At which biaxial strain in the (100) plane does the volume per atom of Mg2ZnCd2HgTe6 (C2) come to 33.475 Å³, within 0.020 Å³? This was answered with r2SCAN calculations in the unnamed plane-wave code. Runs were possible only at -1, -0.5, 0, +0.5 and +1 %.

The search started at 0 %, which gave 33.591 Å³. The last value came out too high. As stretching a crystal usually gives it more volume, the appropriate side was clear, and -1 % produced 33.346 Å³.

From a straight line through the last two points, the target lay at about -0.47 %. A run at the nearest available setting, -0.5 %, returned 33.472 Å³. This was within the tolerance, and the search for 33.475 Å³ ended after three runs.